### A search among crystals of two elements for a chosen minimum direct gap

Which of 10 crystals of two elements has a minimum direct gap of 5.0 eV, within 0.2 eV? We calculate the minimum direct gap with QSGW in VASP 6.6.1, one candidate at a time. The structures were not relaxed with the method used for these calculations. They come from an earlier relaxation with HSE06.

We already have the mean atomic mass for each crystal, as follows.

| candidate | mean atomic mass (u) |
|---|---|
| SnO2 (Fd-3m) | 50.2 |
| Al2O3 (R-3c) | 20.4 |
| TiO2 (Pnma) | 26.6 |
| SiC (P3m1) | 20.0 |
| WO3 (P4/nmm) | 58.0 |
| ZnTe (P6_422) | 96.5 |
| YN (rock salt) | 51.5 |
| SnS (Pnma) | 75.4 |
| Ga2O3 (R-3c) | 37.5 |
| Au2S (Pn-3m) | 142.0 |

We can use a trend from earlier results for crystals of two elements: those with a higher mean atomic mass mostly show a smaller minimum direct gap.

1. The first candidate is WO3, and its minimum direct gap comes out as 2.4 eV.
2. Since the result is below the target, the next candidate should have a lower mean atomic mass. We choose Al2O3 (20.4 u), which gives 10.3 eV.
3. We next take SnO2, whose mean atomic mass of 50.2 u is closest to the linear estimate of 45.6 u from the last two results. It gives 5.1 eV.

With this result inside the tolerance, the search stops here, after three runs.